### Search for a target work function among films with (110) faces

Using r2SCAN in VASP 6.6.1, the work function is calculated for candidates from a set of 14 films with (110) faces, one after another, until one reaches 3.71 eV within 0.07 eV.

Earlier calculations give the mean nearest-neighbour distance of each candidate, as listed in the following table.

| candidate | crystal structure | film | mean nearest-neighbour distance (Å) |
|---|---|---|---|
| LiRh2As(110) | Heusler | 4.1 Å | 2.5252 |
| LiSc2Pt(110) | Heusler | 6.9 Å | 2.7975 |
| MgGaNi2(110) | Heusler | 4.1 Å | 2.4657 |
| AlNiCu(110) | I4mm | 10.3 Å | 2.4221 |
| BSb(110) | zinc blende | 5.5 Å | 2.2497 |
| YHg(110) | CsCl type | 10.4 Å | 3.1719 |
| Li2InNi(110) | F-43m | 8.7 Å | 2.5651 |
| MgScGa(110) | half-Heusler | 6.8 Å | 2.7448 |
| ZnRu2Ge(110) | P4/mmm | 6.3 Å | 2.5424 |
| CaHg(110) | CsCl type | 13.1 Å | 3.2112 |
| In2Au(110) | antifluorite | 6.9 Å | 2.8343 |
| TiNbC2(110) | P4/mmm | 6.6 Å | 2.1483 |
| Ac(110) | fcc | 11.7 Å | 3.8979 |
| ScAg(110) | CsCl type | 14.4 Å | 2.8895 |

Earlier results for films with (110) faces indicate that the mean nearest-neighbour distance and the work function mostly move in opposite directions. Candidates with a larger mean nearest-neighbour distance are therefore expected to have a smaller work function. For the first candidate, Ac(110), the calculated work function is 2.73 eV. The value falls short of the target. The next choice is CaHg(110), which has a smaller mean nearest-neighbour distance of 3.2112 Å, and the calculation gives 3.20 eV. A straight line fitted to the previous two results reaches the target at a mean nearest-neighbour distance of about 2.4661 Å. Of those not yet calculated, MgGaNi2(110) (2.4657 Å) comes nearest and yields 3.84 eV. From the last two results, a linear estimate puts the target at a mean nearest-neighbour distance of about 2.6171 Å. The best match among the remaining candidates is Li2InNi(110), with 2.5651 Å. It gives 3.93 eV. The value for Li2InNi(110) runs against the expected trend and lies further from the target. Other factors besides the mean nearest-neighbour distance play a part, and the search continues. Since the result is above the target, a crystal with a larger mean nearest-neighbour distance is chosen next. This is MgScGa(110), whose mean nearest-neighbour distance is 2.7448 Å, and its result is 3.91 eV. This is too high, so the next candidate should have a larger mean nearest-neighbour distance: ScAg(110), with 2.8895 Å. It gives 3.68 eV. That result is within the tolerance, so this is the crystal that was sought.